At which biaxial strain in the (10-10) plane does the volume per atom of SiC (wurtzite) come to 10.51 Å³, within 0.02 Å³? Calculations with CHGNet 0.3.0 in the chgnet package answer this. Only the settings -1.5, -0.75, 0, +0.75 and +1.5 % are available for this search.

A first run at +0.75 % returns 10.58 Å³. So far the result is too high, and stretching a crystal usually gives it more volume. The next run therefore uses -0.75 % and yields 10.45 Å³. A straight line through the last two runs reaches the target at about -0.06 %. The nearest available setting is 0 %, and it gives 10.51 Å³. With this result inside the tolerance, the search concludes after three runs.